Finding the share of Ga replaced by Sn at which GaPt3 (Cu3Au type) reaches a target density

Calculations with PET-OMat-S in UPET were used to determine the share of Ga replaced by Sn at which GaPt3 (Cu3Au type) attains a density of 17.777 g/cm³, within 0.020 g/cm³. Within this study, runs can be made at 0, 33.3, 66.7 and 100 % and at no other setting.

Our initial setting of 66.7 % gives 17.551 g/cm³. To establish a direction after this too-low value, we calculated at 33.3 %, obtaining 17.646 g/cm³. That step was correct in direction but too short. At 0 %, further on, the result is 17.783 g/cm³. The result agrees with the target of 17.777 g/cm³ within the tolerance, so the search stopped here.